Which of 8 crystals that contain silicon has a density of states near the Fermi level of 0.49 states/eV per atom, within 0.01 states/eV per atom? Calculations with vdW-DF-cx in Quantum ESPRESSO answer this, one candidate at a time.

As a starting point, the following table lists the volume per atom for each candidate, as known from earlier calculations.

| candidate | structure | volume per atom (Å³) |
|---|---|---|
| Hf2SiGe | Pmmm | 17.9 |
| YFe2Si2 | I4/mmm | 14.5 |
| YSi2 | P6/mmm | 18.9 |
| YPd2Si2 | I4/mmm | 16.8 |
| CaAu2Si2 | I4/mmm | 18.7 |
| CaNi2Si2 | I4/mmm | 15.0 |
| YNi2Si2 | I4/mmm | 14.6 |
| Ta2SiGe | Pmmm | 16.0 |

Earlier results for crystals that contain silicon show that those with a larger volume per atom mostly have a lower density of states near the Fermi level. This guides the choice among the candidates. We begin with YFe2Si2, for which the calculation gives 0.88 states/eV per atom. To bring the result down, a crystal with a larger volume per atom is chosen, namely CaAu2Si2 at 18.7 Å³, and it yields 0.28 states/eV per atom. Taking the last two results as lying on a straight line, one expects the target near a volume per atom of 17.2 Å³. We therefore calculate YPd2Si2, whose volume per atom of 16.8 Å³ is the closest left, and obtain 0.49 states/eV per atom. This meets the target 0.49 states/eV per atom within the tolerance, and the search among the crystals concludes after three runs.